Using SIESTA 5.4.2 with WC, the formation energy is calculated for one candidate at a time, to find which of 10 crystals that contain barium has a value of -0.8646 eV/atom, within 0.1000 eV/atom. For each candidate, the volume per atom has been calculated before, and the values are given in the table below.

| candidate | structure | volume per atom (Å³) |
|---|---|---|
| BaS3 | P-42_1m | 23.9 |
| BaTiO3 | cubic perovskite | 12.6 |
| Ba2SnPbO6 | P4/mmm | 15.3 |
| BaMoSe4 | I4_1/a | 30.5 |
| Ba2SrCaO8 | Immm | 14.6 |
| Ba2CaB2O6 | R-3m | 13.5 |
| BaAgBi | P6_3/mmc | 32.1 |
| Ba6AgBiN2 | P-6m2 | 32.3 |
| Ba2ZrTiO6 | Amm2 | 13.6 |
| BaHf2PbO6 | P4/mmm | 14.1 |

The choice of candidates was guided by a trend seen in earlier results for crystals that contain barium: those with a larger volume per atom mostly have a higher formation energy.

Starting with BaTiO3, the formation energy comes out as -3.3862 eV/atom.

This is too low, so the next candidate has a larger volume per atom: BaAgBi, with 32.1 Å³. It gives -0.7060 eV/atom.

A linear estimate points to a volume per atom of about 30.9 Å³. Among the remaining crystals, BaMoSe4 is closest (30.5 Å³). For it, -0.8220 eV/atom is found.

This result is close enough to the target of -0.8646 eV/atom, so the search ends with this crystal after three runs.